Search among crystals of space group C2/m for a given band gap

Among 10 crystals of space group C2/m, which one reaches a band gap of 1.97 eV within 0.10 eV? LAK calculations in VASP 6.6.1 test one candidate at a time. Relaxation of the crystal structures was done first, with PBE.

The mean atomic mass of the candidates, known in advance, is listed below.

```
candidate  mean atomic mass (u)
ScAlN2                     25.0
Sr2SnPbO6                  59.7
Hf5C2N3                    95.8
Nb2O5                      38.0
TaW2Si6                    79.7
AlGaO3                     28.9
Bi                        209.0
TiO2                       26.6
Cd2TeSe                   107.8
TaPb2BiS6                  99.7
```

Among crystals of space group C2/m, a higher mean atomic mass has mostly gone with a smaller band gap in earlier results, and the search uses this as a guide.

The first candidate is TaPb2BiS6, with a band gap of 0.92 eV.

Since the value lies below the target, Sr2SnPbO6 is chosen next for its lower mean atomic mass of 59.7 u. It yields 1.33 eV.

Too low, so the search moves to a lower mean atomic mass. The choice is Nb2O5, with 38.0 u, which gives 2.99 eV.

After three runs, no crystal has been found. The results and the guiding rule place the mean atomic mass of the wanted crystal between 38.0 u and 59.7 u. None of the remaining candidates has a mean atomic mass in this interval. The nearest value, 1.33 eV, belongs to Sr2SnPbO6.